### The minimum direct gap of crystals of space group Imma: a targeted search

The question is which of 14 crystals of space group Imma has a minimum direct gap of 1.34 eV, within 0.10 eV. We calculate the minimum direct gap for one candidate at a time, with r2SCAN in VASP. All structures come from a preceding relaxation carried out with PBEsol.

Before the search, the mean atomic mass of each candidate is available. The values are these:

```
candidate   mean atomic mass (u)
ZnCdSnO4                      51
Mg2TiO4                       23
ZnCdGeO4                      45
SnO2                          50
CdAl2O4                       33
ScAlGaInN4                    39
MgAlGaO4                      26
CdTiO3                        42
WO3                           58
LaTiNO2                       47
Ge2SiN4                       33
SrZrO3                        45
Sc2AlInN4                     36
BaPbO3                        79
```

For crystals of space group Imma, earlier results indicate that the minimum direct gap is mostly smaller when the mean atomic mass is higher. The next candidate is chosen with this in mind. For ZnCdGeO4, the first candidate, the minimum direct gap is 1.50 eV. Since we are above the target, we move to a higher mean atomic mass. LaTiNO2, at 47 u, gives 1.30 eV. This crystal is therefore the one we were looking for, and the search ends after two runs.